### A screen of scandium vacancies for a target defect formation energy

Among 8 scandium vacancies, one with a defect formation energy of 9.20 eV is sought. The tolerance is 0.30 eV. Calculations run one by one with the unnamed plane-wave code and r2SCAN+rVV10.

The following table shows the outward shift of the neighbours for each candidate. The values come from earlier calculations.

| candidate | crystal structure | defect | mean outward shift of neighbours (Å) |
|---|---|---|---|
| Sc7P3 | P6_3mc | Sc vacancy (site 1 of 3), cell of 39 atoms | 0.019 |
| Sc3Ga2InN6 | Cm | Sc vacancy (site 2 of 3), cell of 23 atoms | 0.124 |
| YScInN3 | I4mm | Sc vacancy, cell of 29 atoms | 0.230 |
| ScInO3 | R32 | Sc vacancy, cell of 39 atoms | 0.198 |
| Sc8N5 | R-3m | Sc vacancy (site 3 of 4), cell of 51 atoms | 0.131 |
| ThSc3As4 | Pm-3m | Sc vacancy, cell of 31 atoms | 0.097 |
| LiSc2Co | Heusler | Sc vacancy, cell of 31 atoms | −0.430 |
| ScAlN2 | P4/mmm | Sc vacancy, cell of 63 atoms | 0.043 |

This search draws on earlier results for scandium vacancies. In those, the defect formation energy was mostly higher when the outward shift of the neighbours was larger. The next candidate is chosen accordingly.

First, the Sc vacancy in ThSc3As4 is calculated. It gives 4.16 eV. The result falls short. Next comes the Sc vacancy in YScInN3, with a larger outward shift of the neighbours of 0.230 Å. The calculation gives 9.61 eV. The last two results, joined by a straight line, suggest an outward shift of the neighbours of about 0.220 Å. Among those left, the Sc vacancy in ScInO3 (0.198 Å) is closest, and it gives 14.67 eV. The calculation for the Sc vacancy in ScInO3 did not bring the target closer. Clearly the outward shift of the neighbours does not decide alone. The search continues. Because the value is above the target, we look for a smaller outward shift of the neighbours and take the Sc vacancy in Sc3Ga2InN6 (0.124 Å). Its result is 9.31 eV. This result meets the target of 9.20 eV. The search ends with this crystal.